Goal: a volume per atom of 32.54 Å³ (within 0.08 Å³) for Na2Cd3Te4 (P-43m), reached by changing the pressure. Calculations were done with PBEsol in Quantum ESPRESSO 7.5. Runs were only possible at 0, 0.5, 1 and 1.5 GPa.

Starting at 0 GPa, we obtained 33.62 Å³. Because pressure lowers the volume per atom and the last result was too high, the next setting followed directly: 1 GPa. Its run gave 32.58 Å³. The value was within the tolerance, so we stopped after two runs.